A crystal with an electron affinity of 3.761 eV, within 0.020 eV, is sought among 8 films with (11-20) faces. One candidate at a time is calculated with vdW-DF-cx in SIESTA 5.4.2. The geometries used here come from an earlier relaxation with r2SCAN. We list the band gap of the candidates in the table below. The values are taken from earlier calculations.

```
candidate	crystal structure	film	band gap (eV)
MgZnSeS(11-20)	R3m	8.0 Å	2.812
GaBN2(11-20)	P3m1	7.2 Å	2.069
Al2GaIn2As5(11-20)	R3m	4.1 Å	1.831
InP(11-20)	wurtzite	8.4 Å	1.588
SiGeSn(11-20)	P3m1	6.2 Å, H-capped	1.424
GaInP2(11-20)	P3m1	8.0 Å	1.697
Al4SbAs2P(11-20)	P3m1	8.2 Å	1.409
ScAl3N4(11-20)	P3m1	8.0 Å	2.543
```

Among films with (11-20) faces, a larger band gap mostly goes with a smaller electron affinity. This is known from earlier results. We use it to choose the next candidate.

The first calculation, for Al2GaIn2As5(11-20), gives 3.479 eV. Too low a result calls for a smaller band gap. The candidate InP(11-20), at 1.588 eV, gives 3.769 eV. This crystal is the one that was sought. Its value matches the target of 3.761 eV within the tolerance.